We search 9 crystals of three elements for one whose Debye temperature equals 235 K within 20 K. Each candidate requires a calculation with optB88-vdW, carried out in CP2K 2026.2. The following table gives the volume per atom of the candidates, as obtained in earlier calculations.

| candidate | structure | volume per atom (Å³) |
|---|---|---|
| Pt2NCl | P-4m2 | 15.86 |
| HfTiC2 | P4/mmm | 11.46 |
| BaTiO3 | cubic perovskite | 13.09 |
| KZnBi | P4/nmm | 31.76 |
| LiInSi | half-Heusler | 20.87 |
| Cs2PtI6 | Fm-3m | 42.20 |
| CdPbSe2 | P4/mmm | 27.62 |
| GaAlP2 | P-4m2 | 20.92 |
| CdGeAs2 | I-42d | 26.78 |

Earlier results for crystals of three elements show that those with a larger volume per atom mostly have a lower Debye temperature. This guides the choice of the next candidate.

The calculation for HfTiC2, the first candidate, yields 649 K. The value is above the target, which points to a larger volume per atom. Accordingly, KZnBi (volume per atom 31.76 Å³) is calculated and gives 140 K. The last two results indicate, by a linear estimate, a volume per atom of roughly 27.97 Å³. Among those left, CdPbSe2 with 27.62 Å³ is nearest, and its result is 205 K. A linear estimate from the last two results suggests a volume per atom of about 25.71 Å³. The closest remaining candidate is CdGeAs2, at 26.78 Å³, which yields 243 K. This crystal is therefore the one that was sought, and the search ends here.